Choosing one of the crystals that contain sulfur by its minimum direct gap

Among 12 crystals that contain sulfur, I searched for the one whose minimum direct gap is 2.79 eV, with a tolerance of 0.08 eV. I calculated the minimum direct gap for each candidate in turn using PBE+D3 in Quantum ESPRESSO 7.5. For the geometry of each crystal I used structures relaxed earlier with PBEsol. The table below lists the mean atomic mass of each candidate, which was already known.

```
candidate	structure	mean atomic mass (u)
Mg3Zn5SeS7	P3m1	44
In2S3	R-3c	65
Cu3BiS3	R-3	71
ZnCd2SeS2	I-4m2	72
ZnCd2SeS2	Imm2	72
Ga2S3	R-3c	47
NaLaS2	R-3m	57
CdZnS2	P-4m2	60
Mg2TeS	P3m1	52
NaLaS2	I4_1/amd	57
Al2S3	R-3c	30
ZnCd5S6	P3m1	68
```

I chose the next candidate based on earlier results for crystals that contain sulfur, where a higher mean atomic mass usually comes with a smaller minimum direct gap.

The first candidate I calculated was Cu3BiS3, and its minimum direct gap came out as 0.70 eV. To bring the result up, I went to Al2S3, which has a lower mean atomic mass (30 u). Its result was 2.77 eV. That meets the target of 2.79 eV within the tolerance, so this is the crystal I wanted, found after two runs.